Among 11 crystals of space group P2_1/m, one was sought with a density of 4.880 g/cm³, within 0.100 g/cm³. The PBE+D3(BJ) calculations, run in GPAW, took one candidate at a time. The mean atomic mass was already known for every candidate, as the table below lists.

| candidate | mean atomic mass (u) |
|---|---|
| Mo2TeS3 | 69.3 |
| ScSbTe2Se | 100.2 |
| HgSCl | 89.4 |
| ZrSeS | 67.4 |
| MoTe2 | 117.0 |
| Mo2Se3S | 76.8 |
| TiMoTe4 | 109.0 |
| W2TeSe3 | 122.0 |
| MgHgI4 | 122.1 |
| Hf2TeSe3 | 120.2 |
| ZrS3 | 46.9 |

Earlier results for crystals of space group P2_1/m showed that those with a higher mean atomic mass mostly had a higher density, and this guided the choice.

The search began with Mo2TeS3, which gave 6.022 g/cm³. Since the value was above the target, ZrS3 was tried next, with a lower mean atomic mass of 46.9 u. The result was 3.864 g/cm³. The value was too low, pointing to a higher mean atomic mass. The next candidate, ZrSeS with 67.4 u, gave 4.848 g/cm³. This was the crystal in question, since its value lay within the tolerance of the target.